The goal is a uniaxial stress of 0.46 GPa for ReTe2Cl12 (P-1), within 0.05 GPa. We vary the strain along [001] under uniaxial stress and calculate with rev-vdW-DF2 in VASP. Calculations are available only at -2.4, -1.2, +1.2 and +2.4 %.

We start at +1.2 %. This gives 0.23 GPa. The value so far is too low. Since more stretching needs more tensile stress, the next run uses +2.4 %. It gives 0.43 GPa. It matches the target of 0.46 GPa within the tolerance. No further runs are needed.